Calculations with PW91 in Quantum ESPRESSO 7.5 were used to find the biaxial strain in the (0001) plane that brought the volume per atom of TaNbC2 (P-6m2) to 11.49 Å³, within 0.02 Å³. Settings available for the runs: -2.4, -1.6, -0.8 and 0 %. Nothing in between could be run.

A first calculation at 0 % gave 11.63 Å³. Since the value was too high and stretching a crystal usually gives it more volume, the setting was moved to -0.8 %. That run gave 11.48 Å³. The search ended here, since the result was inside the tolerance. Total: two runs. For exactly 11.49 Å³, interpolation between the runs gave a setting of about -0.747 %.